**Finding the pressure that gives Ga2TeSe (P-6m2) a set lattice parameter c**

For Ga2TeSe (P-6m2), we search for the pressure that brings the lattice parameter c to 15.818 Å. A result within 0.040 Å counts as a match. The method is PBE+D3(BJ), and the program is VASP 6.6.1. The runs are limited to 0, 1, 2, 3 and 4 GPa.

The first result, at 4 GPa, is 15.298 Å. It is known that pressure usually shortens the lattice parameters. The current value is too low, so the next setting was 3 GPa. This run gave 15.427 Å. A linear estimate from the last two runs gives about 0.0 GPa. The closest setting we have is 0 GPa. The run there gives 16.112 Å. A straight line through the last two runs reaches the target at about 1.3 GPa. The nearest setting we can use is 1 GPa. It gives 15.803 Å. That is close enough to the target of 15.818 Å. The search stops here.